I search 9 crystals that contain bromine for an effective hole mass of 1.62 mₑ ± 0.06 mₑ, calculating one candidate after another with PBE in GPAW. Known minimum direct gaps from earlier calculations, one per candidate:

| candidate | minimum direct gap (eV) |
|---|---|
| Cs4NbGaBr12 (R-3m) | 0.36 |
| Tl3Br2Cl (P-6m2) | 2.08 |
| Na4Br3Cl (Pm-3m) | 4.27 |
| Na3AuBr4 (I4/mmm) | 2.00 |
| RbSnIBr2 (P4/mmm) | 0.33 |
| Cs2Pb2Br3Cl3 (P-4m2) | 1.91 |
| Rb2BaSrBr6 (P2_1/c) | 4.40 |
| Cs2Au2Br3Cl3 (Fmm2) | 0.89 |
| CsRbLi4Br6 (C2/m) | 4.21 |

Earlier results for crystals that contain bromine show that those with a larger minimum direct gap mostly have a larger effective hole mass. I use this to guide the choice. First, RbSnIBr2: 0.05 mₑ. Since the value falls short, I move to a larger minimum direct gap and choose CsRbLi4Br6 (4.21 eV). The result is 0.99 mₑ. The result is below the target. Next is Rb2BaSrBr6, whose minimum direct gap is larger at 4.40 eV. It gives 1.59 mₑ. This is the crystal I was looking for, so the search ends here.